Finding the biaxial strain in the (001) plane at which Co2B (I4/mcm) reaches a target density

The density of Co2B (I4/mcm) depends on the biaxial strain in the (001) plane. Runs with PBE in VASP are used to find where it comes to 8.31 g/cm³, within 0.02 g/cm³. Runs can only be done at -1.5, 0, +1.5 and +3 %. Nothing in between is available.

Starting at 0 %, the calculation returns 8.20 g/cm³. The value so far is too low. Since stretching a crystal usually lowers its density, the next run moves to -1.5 %, which gives 8.32 g/cm³.

This meets the tolerance, which ends the search after two runs. Linear interpolation between the runs places an exact 8.31 g/cm³ near -1.38 %.